The target is a volume per atom of 27.540 Å³ (within 0.200 Å³) for BaTiS3 (P4mm). Calculations with r2SCAN in VASP locate the required share of Ti replaced by Sn. The accessible settings are limited to 0, 25, 50, 75 and 100 %.

At 50 %, the initial calculation yields 25.811 Å³. The value falls short of the target. Since a single run gives no direction, we try 100 % next, obtaining 27.890 Å³. The target lies between the results at 50 % and 100 %, so 75 % is tried next. It gives 26.966 Å³. The search ends without a match. Results for 75 % and 100 %, which are adjacent settings, bracket the target of 27.540 Å³, but both fall outside the tolerance. Of the two, 100 % comes closest at 27.890 Å³. Linear interpolation places the target near 91 %.